**Selecting among films with (100) faces that contain tellurium by electron affinity**

Which of 10 films with (100) faces that contain tellurium reaches an electron affinity of 3.7 eV, to within 0.1 eV? Candidates are calculated in turn with HSE06 in VASP.

Earlier calculations give the band gap of each candidate, listed in the table below.

| candidate | crystal structure | film | band gap (eV) |
|---|---|---|---|
| TeO2(100) | P2_12_12_1 | 10.7 Å | 3.9 |
| CdAg2SiTe4(100) | I-42m | 9.4 Å | 1.1 |
| Al2CuAgTe4(100) | I-42m | 15.2 Å | 1.3 |
| MgAg2GeTe4(100) | I-42m | 15.8 Å | 0.8 |
| Ag2GeTeS2(100) | Imm2 | 4.1 Å | 2.4 |
| ZnCd4Te4Se(100) | I-4m2 | 9.0 Å | 2.1 |
| Zn4BeTe2Se3(100) | Imm2 | 8.1 Å | 2.6 |
| Sn2Te5(100) | C2/m | 17.5 Å | 1.2 |
| Zn4CdTe4Se(100) | Imm2 | 8.6 Å | 2.5 |
| LaBiTeO2(100) | I4mm | 8.1 Å | 2.1 |

Within films with (100) faces that contain tellurium, those with a larger band gap have mostly shown a smaller electron affinity in earlier results, and the selection follows this rule. First, Zn4CdTe4Se(100) is calculated, giving an electron affinity of 3.3 eV. The value is too low, which points to a smaller band gap. The next candidate, ZnCd4Te4Se(100) at 2.1 eV, gives 3.7 eV. With this result the crystal sought is found, and no further candidates are examined.